# Searching crystals of 5 elements for a chosen Debye temperature

Target: a Debye temperature of 234 K, within 10 K. The candidates are 11 crystals of 5 elements. We run PBEsol calculations in the unnamed code, one crystal after another.

The table below shows the volume per atom for each candidate. These values come from earlier calculations.

| candidate | structure | volume per atom (Å³) |
|---|---|---|
| Mg4Si2GeSnN8 | P1 | 11.709 |
| Na2H6SeSO10 | P1 | 11.212 |
| CaMg2ZnCd2S6 | Cm | 23.826 |
| Sr6Li2SbAsO12 | R-3 | 13.375 |
| CaMg2ZnCd2Se6 | Cm | 27.390 |
| Zn3Ga3SbAs2S3 | Cm | 21.980 |
| Cu2HgSiSeS3 | Cm | 19.531 |
| Sc3ZnGaCdO8 | R3m | 11.955 |
| CaMg2ZnCd2O6 | Cm | 14.004 |
| Zn2Cd2TeSe2S | P3m1 | 25.656 |
| Sr3TaAl3Si2O14 | P321 | 12.667 |

Earlier results for crystals of 5 elements show a trend. Those with a larger volume per atom mostly have a lower Debye temperature. We use this to guide the choice.

First up is Sr3TaAl3Si2O14, with a Debye temperature of 480 K.

The result is above the target. The next candidate should have a larger volume per atom. We take CaMg2ZnCd2S6, whose volume per atom is 23.826 Å³, and get 241 K.

The result is close enough to the target. So this crystal is the one we wanted.